## The estimated Vickers hardness of crystals that contain phosphorus and the choice of a suitable crystal

Among 12 crystals that contain phosphorus, one is sought whose estimated Vickers hardness equals 6.76 GPa within 0.10 GPa. The candidates are calculated one after the other with PBEsol in VASP.

The values of bulk modulus from earlier calculations are collected in the following table.

```
candidate	bulk modulus (GPa)
AlP (wurtzite)	86.93
Ga3As2P (I-4m2)	73.99
AlGa2SbP2 (Cm)	72.13
Al4P3N (R3m)	97.65
AlGa2Sb2P (I-4m2)	60.07
Al3P2N (Imm2)	109.60
AlGa4InP6 (R3)	81.25
In4SbAsP2 (Pmm2)	56.33
Al5Sb3AsP (Cm)	62.02
In4AsP3 (I-42m)	63.64
In3AsPN (Imm2)	76.77
AlIn3P4 (P-4m2)	71.46
```

Earlier results for crystals that contain phosphorus show that those with a higher bulk modulus mostly have a higher estimated Vickers hardness. This guides the choice of candidates.

For In3AsPN, the first candidate, the calculation gives 4.60 GPa.

Since the value is too low, a candidate with a higher bulk modulus is chosen, namely Al4P3N (97.65 GPa). The calculation gives 6.70 GPa.

This crystal therefore satisfies the condition, and the search ends after two runs.